### Finding the biaxial strain in the (001) plane that gives MgCo2Sn2S2 (C2/m) a chosen volume per atom

At which biaxial strain in the (001) plane does the volume per atom of MgCo2Sn2S2 (C2/m) reach 17.569 Å³, within 0.060 Å³? Calculations with PET-OMat-S in UPET 0.3.1 answer this. Calculations are available only at the following settings: -4.5, -3, -1.5 and 0 %.

The first run, at 0 %, gives 17.773 Å³. The value so far is too high. Since stretching a crystal usually gives it more volume, the next setting should lie on the side this indicates, so we try −3 %. It gives 17.148 Å³.

Taking the last two runs and joining them with a straight line, we expect the target at roughly −1.0 %. The closest available setting, −1.5 %, gives 17.454 Å³. Since −1.5 % and 0 % are adjacent settings and their results bracket 17.569 Å³ without either being close enough, no setting satisfies the target. The best we can do is −1.5 %, which gives 17.454 Å³. A straight line through the two results crosses the target near −1.0 %.